## Adjusting biaxial strain in its plane to reach a target ionisation energy for WMo2S6 (single layer)

Using rev-vdW-DF2 in CP2K 2026.2, I search for the biaxial strain in its plane that gives WMo2S6 (single layer) an ionisation energy of 5.771 eV, with a tolerance of 0.009 eV. Calculations can be run at 0, +0.8, +1.6 and +2.4 %, but not at values in between or beyond these.

My first run is at 0 % and gives 5.887 eV. Because the first run, at the end of the range, gave a value that was too high, I could only move in one direction. I chose +1.6 % and obtained 5.768 eV. This result is close enough to the target of 5.771 eV, and I end the search after two runs. By interpolation between runs, the setting for exactly 5.771 eV is about +1.560 %.